For W3Se2S4 (single layer), we look for the biaxial strain in its plane that brings the band gap to 1.778 eV, within 0.030 eV. Each run uses WC in FLEUR. The geometry comes from another method: we relax each crystal structure with r2SCAN before computing anything else. Here the calculations cover -1.2, 0, +1.2 and +2.4 % and no other settings.

The first run, at 0 %, gives 1.715 eV. We're below the target, but with a single run we can't tell which direction helps. So we run at +1.2 % and get 1.428 eV. We went the wrong way, so the next run is at -1.2 %, on the other side. It gives 1.871 eV. The results for the neighbouring settings -1.2 % and 0 % straddle 1.778 eV, but neither comes within the tolerance. 0 % is the closer of the two and gives 1.715 eV. Joining the two results with a straight line, we reach 1.778 eV at about -0.5 %.